Using SevenNet and SevenNet-0+D3(BJ), we sought the biaxial strain in the (100) plane at which the volume per atom of HfTiPb2O6 (Pmm2) comes to 13.654 Å³, with a tolerance of 0.020 Å³. The calculations are limited to -1, -0.5, 0, +0.5 and +1 %.

The run at 0 % comes first and gives 13.575 Å³. Because stretching a crystal usually gives it more volume, a result that is too low points to +0.5 %. That run gives 13.662 Å³. This lies close enough to the target of 13.654 Å³, and the search is complete after two runs.